## The formation energy of crystals of space group R32 that contain gold: a search for a given value

Which of 10 crystals of space group R32 that contain gold has a formation energy of -0.065 eV/atom, within 0.007 eV/atom, is examined here with PET-OMat-S in UPET 0.3.1, the formation energy being calculated for one candidate at a time.

As a starting point, the mean nearest-neighbour distance of each candidate, as determined in earlier calculations, is shown below.

\begin{tabular}{lr}
\hline
candidate & mean nearest-neighbour distance (Å) \\
\hline
InAu6Bi5 & 2.9004 \\
GaAu5 & 2.9096 \\
Au5Sn & 2.9427 \\
Ag2Au3Bi & 2.9327 \\
ZnAu5 & 2.9063 \\
AlAu5 & 2.8959 \\
Ag3Au2Bi & 2.9618 \\
Au5Bi & 2.9307 \\
In5Au6Bi & 2.8439 \\
Au5Sb & 2.9491 \\
\hline
\end{tabular}

The choice of candidates was guided by earlier results for crystals of space group R32 that contain gold, according to which those with a larger mean nearest-neighbour distance mostly show a higher formation energy.

For InAu6Bi5, the first crystal calculated, the formation energy comes out as -0.074 eV/atom. The value is too low, and ZnAu5, having a larger mean nearest-neighbour distance of 2.9063 Å, is therefore examined. It gives -0.094 eV/atom. The value for ZnAu5 does not follow the rule of thumb and lies further from the target. Other factors besides the mean nearest-neighbour distance must therefore play a role, and the search goes on. To raise the result, a crystal with a larger mean nearest-neighbour distance is selected: Au5Bi (2.9307 Å). Its calculation yields 0.029 eV/atom. The last two results, joined by a straight line, indicate a mean nearest-neighbour distance of approximately 2.9121 Å. The candidate closest to this, GaAu5 (2.9096 Å), gives -0.069 eV/atom. At -0.069 eV/atom, GaAu5 lies within the tolerance, and four runs were required to find it.